Selection of a crystal with a target formation energy from crystals of space group P-3m1 that contain aluminium

A formation energy of -0.153 eV/atom, within 0.020 eV/atom, is the target of this search among 10 crystals of space group P-3m1 that contain aluminium. For each candidate, the formation energy is obtained from a separate PBEsol calculation in GPAW 26.7.0. The mean nearest-neighbour distance of each candidate, known from earlier calculations, is listed below.

| candidate | mean nearest-neighbour distance (Å) |
|---|---|
| Be2AlNi3 | 2.28 |
| Zr3Hf3Al6C10 | 2.13 |
| Ti4Ta2CrAlC4 | 2.23 |
| SrAl2Si2 | 2.65 |
| AlInCu2O4 | 1.90 |
| TiAl2 | 2.82 |
| YAl2Ge2 | 2.62 |
| Ti3Nb3Al2C4 | 2.25 |
| Ti3Al2W3C4 | 2.22 |
| AlWN2 | 2.06 |

The choice of candidates is guided by earlier results for crystals of space group P-3m1 that contain aluminium, in which a larger mean nearest-neighbour distance mostly goes with a higher formation energy.

The first candidate is Zr3Hf3Al6C10, for which a formation energy of -0.610 eV/atom is obtained.

This result is below the target, so a crystal with a larger mean nearest-neighbour distance is taken next: YAl2Ge2, whose mean nearest-neighbour distance is 2.62 Å. It gives -0.450 eV/atom.

The last result falls short of the target. A candidate with a larger mean nearest-neighbour distance is therefore calculated: TiAl2 (2.82 Å), which yields -0.152 eV/atom.

The target is thereby met within the tolerance, and this crystal is taken as the one looked for.